The question here is which of 10 crystals of space group Pmn2_1 has a minimum direct gap of 1.718 eV to within 0.100 eV. We calculate the minimum direct gap candidate by candidate with LDA, using GPAW. Structural relaxation was carried out separately, with rev-vdW-DF2, ahead of these calculations. We start from the mean atomic mass, known in advance for all candidates:

```
candidate	mean atomic mass (u)
MgSnF4	37
SnPbSe2	121
WMoO6	47
SnPbO2	89
PbSnS2	98
MgGeF4	29
SnPbTeSe	133
GePbPBr	98
PbO	112
MgPbF4	51
```

In earlier results for crystals of space group Pmn2_1, candidates with a higher mean atomic mass mostly had a smaller minimum direct gap, so we let the mean atomic mass steer the search.

1. The first candidate is WMoO6, with a minimum direct gap of 2.122 eV.
2. This is too high, so we turn to a crystal with a higher mean atomic mass: SnPbO2, whose mean atomic mass is 89 u. It gives 1.650 eV.

This is within the tolerance of the target value, so this crystal is the one we were looking for, found after two runs.